**Search over share of Ca replaced by Pb for a wanted mean nearest-neighbour distance of CaTe (rock salt)**

It was to be found at which share of Ca replaced by Pb the mean nearest-neighbour distance of CaTe (rock salt) comes to 3.174 Å, within 0.004 Å. For this, calculations were run with PBEsol in VASP 6.6.1. Runs can only be carried out at the following settings: 0, 25, 50, 75 and 100 %.

At 100 %, the first run gave 3.221 Å. Since the first run already used an extreme setting and its value came out too high, the search could only continue in one direction. The next run was made at 75 %, which gave 3.209 Å. By a linear estimate through the last two runs, about 2 % would be needed. At 0 %, the nearest setting available, 3.150 Å was obtained. A linear estimate from the last two runs puts the target at about 31 %, so the nearest setting available, 25 %, was used next. It gave 3.176 Å. This lies within the tolerance, and the search was stopped after four runs.

Below, each of the runs is listed in the order in which it was done.

```json
[
  {"share replaced (%)": 100, "mean nearest-neighbour distance (Å)": 3.221},
  {"share replaced (%)": 75, "mean nearest-neighbour distance (Å)": 3.209},
  {"share replaced (%)": 0, "mean nearest-neighbour distance (Å)": 3.150},
  {"share replaced (%)": 25, "mean nearest-neighbour distance (Å)": 3.176}
]
```